Candidates: 13 crystals of space group R3. Wanted: a formation energy of -1.29 eV/atom, tolerance 0.09 eV/atom. The formation energy is computed candidate by candidate with PBEsol in VASP. Table of volumes per atom, one per candidate, from earlier calculations:

<table>
<tr><th>candidate</th><th>volume per atom (Å³)</th></tr>
<tr><td>FeNi3Si4</td><td>10.92</td></tr>
<tr><td>NiSnBi2O6</td><td>12.96</td></tr>
<tr><td>Sc4AlGa3O12</td><td>10.52</td></tr>
<tr><td>ScAlIn2O6</td><td>11.33</td></tr>
<tr><td>Pt3RuSi3Ge</td><td>14.18</td></tr>
<tr><td>TiGa3O6</td><td>10.02</td></tr>
<tr><td>ZnCdSi2O6</td><td>9.81</td></tr>
<tr><td>AlGa5Sb3N3</td><td>18.63</td></tr>
<tr><td>VCr2AlSe6</td><td>19.46</td></tr>
<tr><td>ScAlGaInSe6</td><td>22.65</td></tr>
<tr><td>HfCdCuSnO6</td><td>12.04</td></tr>
<tr><td>Pt4SbAs7</td><td>18.44</td></tr>
<tr><td>Sc3Ga3WO12</td><td>10.80</td></tr>
</table>

Earlier results for crystals of space group R3 show a trend. Those with a larger volume per atom mostly have a higher formation energy. This guides the choice of the next candidate. Pt4SbAs7 is calculated first. It gives -0.52 eV/atom. Too high. So the next pick has a smaller volume per atom. Pt3RuSi3Ge, with 14.18 Å³, gives -0.48 eV/atom. The rule of thumb fails for Pt3RuSi3Ge. Other factors besides the volume per atom matter. The search continues. To lower the result, a crystal with a smaller volume per atom is taken: Sc4AlGa3O12 (10.52 Å³). Its result is -2.89 eV/atom. Linear estimate from the last two results: volume per atom of about 12.95 Å³. Nearest remaining candidate: NiSnBi2O6, 12.96 Å³. Result: -1.28 eV/atom. The target was -1.29 eV/atom. This crystal meets it. No further candidates are needed.